Finding the pressure that gives W2SeS3 (Cm) the wanted lattice parameter b

At which pressure does the lattice parameter b of W2SeS3 (Cm) reach 3.1711 Å, within 0.0020 Å? We answer this with PET-OMat-S+D3(BJ) calculations in UPET. We pick the answer from 0, 1, 2, 3 and 4 GPa, because those are the only settings we can run.

We begin with 1 GPa, which gives 3.1740 Å.

So far the result is too high. We know that pressure usually shortens the lattice parameters, so the next run uses 3 GPa and gives 3.1591 Å.

The runs at 1 GPa and 3 GPa enclose the target, so we pick 2 GPa between them and obtain 3.1663 Å.

No setting reaches 3.1711 Å within the tolerance. The target lies between the results for 1 GPa and 2 GPa, but neither comes close enough. The closest is 1 GPa, with 3.1740 Å. A straight line between the two results reaches 3.1711 Å at about 1.4 GPa.